## Finding the biaxial strain in the (0001) plane that gives FeCoSn2 (P6/mmm) a chosen maximum atomic spin moment

Which biaxial strain in the (0001) plane gives FeCoSn2 (P6/mmm) a maximum atomic spin moment of 2.16 μB, within 0.01 μB? We answer this with PBEsol calculations in FLEUR MaX-R8.1. The calculations start from crystal structures that PBE has already relaxed. We restrict the search to 0, +1.2, +2.4 and +3.6 %, since these are the only settings at which a run is possible.

The first run, at 0 %, gives 1.98 μB. Our first choice is the setting at one end of the range, and the result is too low. Only one side is left to search. We continue with +2.4 %, which gives 2.10 μB.

A straight line through the last two runs reaches the target at about +3.6 %. The nearest available setting is +3.6 %, which gives 2.16 μB. That value lies close enough to the target, 2.16 μB, and we stop after three runs.